The aim is to find the biaxial strain in the (001) plane at which the basal-plane Drude plasma energy of NbSiAs (P4/nmm) reaches 2.27 eV, within 0.01 eV. Calculations with PBEsol in Quantum ESPRESSO are used to answer this. Only the settings -3.6, -2.4, -1.2 and 0 % were available for the runs.

The first run, at 0 %, gives 2.14 eV.

The opening run sat at one end of the available settings, and the value it produced was too low. The remaining candidates all lie on one side, so -2.4 % comes next. Its result is 2.27 eV.

Since this falls within the tolerance, the search is finished.